A crystal with a target transverse speed of sound among crystals of space group P-6m2

The aim is to find which of 8 crystals of space group P-6m2 has a transverse speed of sound of 1.624 km/s, within 0.090 km/s. The transverse speed of sound is calculated for one candidate at a time, with MACE-MPA-0+D3(BJ) in MACE.

The table below lists the mean nearest-neighbour distance for each candidate. The values come from earlier calculations.

```
candidate   mean nearest-neighbour distance (Å)
Lu2GaInSe6                                2.637
ScAlBi2O6                                 2.047
Y4As2S3                                   2.733
AlGaIn2S6                                 2.426
Sc5GaN6                                   2.114
Y2ScAlO6                                  2.015
AlGaIn2Se6                                2.564
AlGaIn2O6                                 1.971
```

Earlier results for crystals of space group P-6m2 point to a relation between mean nearest-neighbour distance and transverse speed of sound. A larger mean nearest-neighbour distance mostly comes with a lower transverse speed of sound. The search is guided by this relation.

The first candidate is Lu2GaInSe6. Its transverse speed of sound comes out as 1.402 km/s. Since the result is too low, AlGaIn2Se6 is chosen next for its smaller mean nearest-neighbour distance of 2.564 Å. It yields 1.679 km/s. With this result, the target of 1.624 km/s is met within the tolerance. The crystal sought has thus been found.